## A search of crystals of three elements by Debye temperature

The question is which of 11 crystals of three elements has a Debye temperature of 240.40 K, within 10.00 K. I calculated the Debye temperature for one candidate at a time, with PBEsol in VASP.

The mean atomic mass is already known for each candidate. Here it is:

```
candidate              mean atomic mass (u)
Ca3ZnSe4 (Pm-3m)                         63
ZrZn2Al (P4/mmm)                         62
LuVS4 (I4_1/amd)                         59
Al2GaN3 (P3m1)                           28
VCo2Sn (Heusler)                         72
AlGaH6 (Imma)                            13
MgCdSe2 (R-3m)                           74
NiMoSi (half-Heusler)                    61
GaInN2 (Cm)                              53
TaNbGe (P3m1)                           115
Nb2AlN (P6_3/mmc)                        57
```

Among crystals of three elements, a higher mean atomic mass mostly goes with a lower Debye temperature. That is what earlier results show. It guided my choice here. The search began with AlGaH6. That gives 585.22 K. The result is above the target. I moved to a crystal with a higher mean atomic mass, VCo2Sn with 72 u. It comes out at 393.17 K. That is too high. So the next candidate has a higher mean atomic mass: TaNbGe, at 115 u. It gives 242.70 K. That settles it, after three runs in total.